The question is which of 11 films that contain lead has an electron affinity of 3.885 eV, within 0.030 eV. I calculate the electron affinity with PBE in GPAW 26.7.0, one candidate at a time.

Earlier calculations give the band gap for each candidate, as follows.

<table>
<tr><th>candidate</th><th>crystal structure</th><th>film</th><th>band gap (eV)</th></tr>
<tr><td>MgPbTeSe(11-20)</td><td>R3m</td><td>6.4 Å</td><td>0.774</td></tr>
<tr><td>CsPbBr3(100)</td><td>I4/mcm</td><td>16.6 Å</td><td>2.216</td></tr>
<tr><td>PbClF(11-20)</td><td>P6_3/mmc</td><td>4.3 Å</td><td>3.813</td></tr>
<tr><td>SnPb2Se2S(11-20)</td><td>P3m1</td><td>4.3 Å</td><td>1.400</td></tr>
<tr><td>Pb5TeS4(100)</td><td>C2/m</td><td>12.4 Å</td><td>0.784</td></tr>
<tr><td>Pb3Te2Se(10-10)</td><td>P-3m1</td><td>7.9 Å</td><td>0.624</td></tr>
<tr><td>MgBe2Pb2S5(100)</td><td>C2/m</td><td>19.3 Å</td><td>0.480</td></tr>
<tr><td>SnPb2TeS2(11-20)</td><td>P3m1</td><td>4.3 Å</td><td>1.365</td></tr>
<tr><td>SnPbTeS(010)</td><td>Cm</td><td>6.6 Å</td><td>0.477</td></tr>
<tr><td>SnPbSeS(11-20)</td><td>R3m</td><td>4.3 Å</td><td>1.385</td></tr>
<tr><td>Pb6SeS5(010)</td><td>C2/m</td><td>19.2 Å</td><td>0.237</td></tr>
</table>

Earlier results for films that contain lead show that those with a larger band gap mostly have a smaller electron affinity. This relation guides the choice among the candidates.

First run: Pb6SeS5(010), giving 4.097 eV. Since the result is above the target, I picked a crystal with a larger band gap: Pb3Te2Se(10-10), at 0.624 eV. It gives 4.064 eV. That is too high, so the next candidate should have a larger band gap. I chose Pb5TeS4(100), whose band gap is 0.784 eV. It gives 3.783 eV. Below the target, so next comes MgPbTeSe(11-20), whose band gap is smaller at 0.774 eV. It gives 3.880 eV. This crystal meets the criterion, so I stopped after four runs.